A search of crystals with the cubic Laves structure for a given elastic constant C11

Which of 8 crystals with the cubic Laves structure reaches an elastic constant C11 of 266 GPa, within 8 GPa? Candidates are calculated one after another with PBEsol in Quantum ESPRESSO 7.5. The candidates and their mean nearest-neighbour distances, from earlier calculations:

```
candidate  mean nearest-neighbour distance (Å)
ZrV2                                    2.7125
LaPt2                                   2.8951
HfIr2                                   2.7370
LaAl2                                   3.0128
HfW2                                    2.8196
NaAg2                                   2.9376
YRh2                                    2.7838
LaIr2                                   2.8570
```

The choice is guided by earlier results for crystals with the cubic Laves structure: where the mean nearest-neighbour distance is larger, the elastic constant C11 is mostly lower. Candidate one, LaPt2, yields 242 GPa. LaIr2 follows, chosen for its smaller mean nearest-neighbour distance of 2.8570 Å. Result: 270 GPa. The target is met within the tolerance, and this crystal ends the search.